Picking, from crystals of space group P-4m2, a crystal with a chosen band gap

Problem: which of 13 crystals of space group P-4m2 has a band gap of 4.16 eV, within 0.05 eV? The band gap is calculated for one candidate at a time with revPBE in SIESTA 5.4.2.

For each candidate, the mean nearest-neighbour distance from earlier calculations is listed here.

```
candidate    mean nearest-neighbour distance (Å)
Ba3Sr3Pb2S2                               3.1736
HfMoN2F2                                  2.1857
InBP2                                     2.2102
LaNbO4                                    2.1754
ZnSiP2                                    2.3319
ScInN2                                    2.1471
HgCdSe2                                   2.7300
Al2Ni2CuIr                                2.4757
ZrHfO4                                    2.0788
Ge3C                                      2.2214
GaInP2                                    2.4790
CoNi3PdPt3                                2.6072
Si2GeC                                    2.1010
```

Since earlier results for crystals of space group P-4m2 show that a larger mean nearest-neighbour distance mostly comes with a smaller band gap, the mean nearest-neighbour distance serves as a guide.

A first calculation on HfMoN2F2 returns 0.15 eV. To bring the value up, the next candidate has a smaller mean nearest-neighbour distance: ZrHfO4 (2.0788 Å). It returns 4.18 eV. With this crystal the search ends after two runs.